## Screening scandium vacancies by defect formation energy

Task: find, among 11 scandium vacancies, a crystal whose defect formation energy is 12.97 eV (tolerance 0.40 eV). Method: PBE, program: GPAW, one candidate per run. Previous calculations provide the outward shift of the neighbours of all candidates. They are collected in the following table.

| candidate | crystal structure | defect | mean outward shift of neighbours (Å) |
|---|---|---|---|
| ScTaO4 | Cmmm | Sc vacancy, cell of 23 atoms | 0.1 |
| LiScSn | half-Heusler | Sc vacancy, cell of 23 atoms | -0.9 |
| Sc3Ga8Au3 | Immm | Sc vacancy (18-fold site), cell of 27 atoms | 0.0 |
| ScNbB2 | Pmc2_1 | Sc vacancy, cell of 31 atoms | 0.0 |
| Sc2MnSe4 | spinel | Sc vacancy, cell of 27 atoms | 0.1 |
| NaScO2 | R-3m | Sc vacancy, cell of 27 atoms | 0.2 |
| ScN | rock salt | Sc vacancy, cell of 31 atoms | 0.1 |
| ScRh3B | Pm-3m | Sc vacancy, cell of 39 atoms | 0.0 |
| ScTaB4 | Pmmm | Sc vacancy, −1.5% biaxial strain in the (001) plane, cell of 23 atoms | 0.0 |
| ScGaS3 | – | Sc vacancy, sheet, cell of 34 atoms | 0.0 |
| ScAlN2 | P-4m2 | Sc vacancy, cell of 31 atoms | 0.2 |

Among scandium vacancies, a larger outward shift of the neighbours has mostly gone with a higher defect formation energy in earlier results. The search uses this as a guide. The search begins with the Sc vacancy in ScRh3B, which gives 5.62 eV. Too low. Next is a crystal with a larger outward shift of the neighbours, namely the Sc vacancy in NaScO2 (0.2 Å), which gives 12.72 eV. This crystal meets the target 12.97 eV within the tolerance, so it is the one sought. The search ends after two runs.